The question here is which of 12 crystals of space group I-4 has a Debye temperature of 186 K, within 10 K. The Debye temperature is calculated with PET-OMAD-S in UPET 0.3.1, one candidate at a time.

The mean atomic mass of each candidate is already known and is listed below.

\begin{tabular}{lr}
\hline
candidate & mean atomic mass (u) \\
\hline
AlPO4 & 20.3 \\
Zn2GeSnAs4 & 77.7 \\
AlGaCdTe4 & 102.8 \\
Ga2HgSe4 & 93.7 \\
ZnAl2Se4 & 62.2 \\
AlPS4 & 31.0 \\
Ag2AsPN4 & 47.2 \\
BeCdSi2As4 & 59.7 \\
Si9C & 26.5 \\
ZrHfGe2O8 & 45.2 \\
AlPSe4 & 62.3 \\
HfHg2Se4 & 127.9 \\
\hline
\end{tabular}

The choice is guided by a trend seen in earlier results for crystals of space group I-4: a higher mean atomic mass mostly comes with a lower Debye temperature.

For HfHg2Se4, the first candidate, the result is 132 K. Being below the target, this points to a lower mean atomic mass, so we try AlGaCdTe4 at 102.8 u. It yields 185 K. It matches the target of 186 K, and the search stops with this crystal.